### Search among crystals that contain bromine for a given formation energy

This entry records a search among 10 crystals that contain bromine for one with a formation energy of −1.3249 eV/atom, to within 0.0500 eV/atom. Candidates are calculated one after another using PBE in GPAW. Earlier calculations provide the mean nearest-neighbour distance for every candidate, as given in the following table.

| candidate | mean nearest-neighbour distance (Å) |
|---|---|
| Cs3PBr6 (Fm-3m) | 3.007 |
| CsPbBr2Cl (P4/mmm) | 3.173 |
| ZnHgBiBr (P3m1) | 2.745 |
| CsRbLi4Br6 (C2/m) | 2.763 |
| NaInBr4 (R-3m) | 2.819 |
| Cs2Au2I3Br3 (Fmm2) | 2.890 |
| TiBrCl (P4/nmm) | 2.790 |
| K2OsH5Br (I4mm) | 2.039 |
| KInBr2 (P-3m1) | 3.351 |
| AgBr (rock salt) | 2.922 |

For crystals that contain bromine, previous results indicate that the formation energy is mostly lower when the mean nearest-neighbour distance is larger. This is used to order the candidates.

Starting with CsPbBr2Cl, the result was −1.4541 eV/atom. As the value is too low, the search moved to a smaller mean nearest-neighbour distance, choosing AgBr (2.922 Å). The calculation gave −0.3840 eV/atom. The straight line through the two latest results met the target at a mean nearest-neighbour distance of about 3.143 Å, and Cs3PBr6, at 3.007 Å, was the nearest candidate left. It gave −1.2680 eV/atom. The search ends here without a match. On the results so far and the rule that guided the search, the wanted crystal should have a mean nearest-neighbour distance between 3.007 Å and 3.173 Å, yet none of the untried candidates falls in that range. The closest result was that of Cs3PBr6, at −1.2680 eV/atom.